The aim was to find the biaxial strain in its plane for which the film height of LaBiS2O (single layer) equals 10.76 Å within 0.02 Å. All runs used PET-OMat-S in UPET 0.3.1. Calculations are available only at the following settings: -1.6, -0.8, 0, +0.8 and +1.6 %.

An initial calculation at 0 % yields 10.98 Å.

The result is too high. Because one run does not reveal the trend, a further calculation at +1.6 % was carried out, giving 10.75 Å.

The tolerance is thus satisfied, and the search terminates after two runs.

Interpolation between the calculated points places the exact value of 10.76 Å near +1.530 %.